## Al2GaAs3 (Imm2): dependence of the minimum direct gap on strain along [100] under uniaxial stress

The aim is to find the strain along [100] under uniaxial stress at which the minimum direct gap of Al2GaAs3 (Imm2) equals 2.137 eV to within 0.009 eV. Calculations were performed with mBJ in VASP. All crystal structures were relaxed beforehand with PBEsol. Within this data set, the setting takes the values -3.6, -2.4, -1.2 and 0 % only.

The first run, at 0 %, gives 2.314 eV. A value that is too high at the very end of the range leaves only the settings on one side to be tried, and the search accordingly moved to -1.2 %, where the result was 2.296 eV. The target has not yet been reached in this direction. A run further on, at -2.4 %, gives 2.251 eV. The value approached the target but did not reach it. The next run, at -3.6 %, yields 2.139 eV. The result agrees with the target of 2.137 eV within the tolerance, so no further runs were made.